# Pressure needed to reach a target density in CsF (rock salt)

For CsF (rock salt), the question is which pressure gives a density of 4.680 g/cm³, within 0.040 g/cm³. Calculations with AM05, run in Quantum ESPRESSO, are used to answer it. The runs were limited to 0, 1, 2, 3 and 4 GPa, and any answer has to be chosen from among these settings.

The first run, at 0 GPa, gives 4.562 g/cm³. Because pressure raises the density, a result that is too low tells us which side to search on. The next run uses 2 GPa and gives 4.931 g/cm³. Drawing a straight line through the last two points gives about 0.6 GPa for the target. The nearest setting we can use is 1 GPa. It gives 4.760 g/cm³. Here the target falls in a gap. The results for the neighbouring settings 0 GPa and 1 GPa lie on either side of 4.680 g/cm³, and neither is within the tolerance. The nearest is 1 GPa, which gives 4.760 g/cm³. A linear estimate between the two places the target at roughly 0.6 GPa.